We look among 11 crystals of space group Imm2 for one whose volume per atom equals 17.693 Å³ to within 0.700 Å³. Each candidate in turn receives a PET-OMAD-S calculation in UPET 0.3.1.

We know the mean atomic mass of all candidates in advance, as the table below shows.

\begin{tabular}{lr}
\hline
candidate & mean atomic mass (u) \\
\hline
YGaInN3 & 52.58 \\
Si2Sn & 58.29 \\
BiAs3Te4Se2 & 110.21 \\
Si2GeSn3N8 & 42.64 \\
AlIn2Sb2As & 95.84 \\
Al5SbAs4 & 55.64 \\
Ga3Sb2As & 87.94 \\
In3Sb2As & 110.48 \\
Al3Sb2As & 66.56 \\
Al5P4N & 27.28 \\
Rb2TiBr2Cl4 & 57.82 \\
\hline
\end{tabular}

Earlier calculations on crystals of space group Imm2 reveal a trend: the crystals with a higher mean atomic mass mostly show a larger volume per atom as well. The search follows this trend.

For BiAs3Te4Se2, our first candidate, the calculation yields 26.129 Å³. This result is too high, so we turn to a crystal with a lower mean atomic mass: Al3Sb2As, whose mean atomic mass is 66.56 u. It gives 26.893 Å³. Contrary to the rule of thumb, Al3Sb2As takes us further from the target. The mean atomic mass alone does not decide the outcome, and the search goes on. We are above the target and move to Al5P4N, whose mean atomic mass of 27.28 u is lower. This gives 17.973 Å³. Here the result agrees with the target of 17.693 Å³, which identifies this crystal as the one sought.